For GaIn3Se2S2 (P3m1), we look for the biaxial strain in the (0001) plane that brings the band gap to 1.902 eV, within 0.070 eV. The runs are done with PBE0@PBE in GPAW 26.7.0. The crystal structures had been relaxed with PBE+D3(BJ) before these calculations. Runs can only be done at -1.5, 0, +1.5 and +3 %. Nothing in between is available.

At 0 %, the first calculation yields 1.702 eV.

With the value too low and no trend from one run, the next calculation at +1.5 % gives 1.196 eV.

Since the last step led away from the target, we go to the other side, to −1.5 %, and obtain 2.066 eV.

The target lies between the results for −1.5 % and 0 %, two neighbouring settings, but neither result is within the tolerance. The closest is −1.5 %, with 2.066 eV. A straight line between the two results reaches 1.902 eV at about −0.8 %.

Below, the runs discussed above are listed in the sequence in which they were performed.

```
strain (%),band gap (eV)
0,1.702
1.5,1.196
-1.5,2.066
```